We seek, among 14 crystals of space group Imm2, a crystal whose effective hole mass equals 0.63 mₑ to within 0.06 mₑ, calculating the effective hole mass of each candidate in turn with CP2K using PBE. The crystal structures used here had previously been relaxed with PBEsol.

For each of the candidates, the minimum direct gap has already been calculated in earlier work, and these values are collected in the table below.

| candidate | minimum direct gap (eV) |
|---|---|
| YScAlN3 | 1.09 |
| LuScInN3 | 1.53 |
| AlGaInP3 | 1.49 |
| Ta2Sn2Pb4O13 | 1.90 |
| Al2In3As5 | 0.46 |
| TaNbAl2O8 | 2.29 |
| AlGa2AsP2 | 1.61 |
| Al5As2P3 | 1.34 |
| TiSiGeSnO8 | 1.90 |
| HfSiGeSnO8 | 1.85 |
| SrSc2HfO6 | 3.92 |
| Al2Ga3Sb4As | 0.35 |
| Si2Ge3Sn | 0.64 |
| SrSc2TiO6 | 2.98 |

Among crystals of space group Imm2, earlier results indicate that a larger minimum direct gap mostly goes together with a larger effective hole mass, which served as a guide in selecting the next candidate.

Ta2Sn2Pb4O13 is taken as the first candidate and yields 1.21 mₑ.

Too high a result leads next to YScAlN3, whose minimum direct gap of 1.09 eV is smaller, and the calculation gives 0.39 mₑ.

On a linear estimate from the two latest results, the target corresponds to a minimum direct gap of roughly 1.33 eV, so Al5As2P3 (1.34 eV), the closest of those left, is calculated next and yields 0.41 mₑ.

Too low a result leads next to LuScInN3, whose minimum direct gap of 1.53 eV is larger, and the calculation gives 0.63 mₑ.

This crystal is therefore the one that was sought, and the search ended there.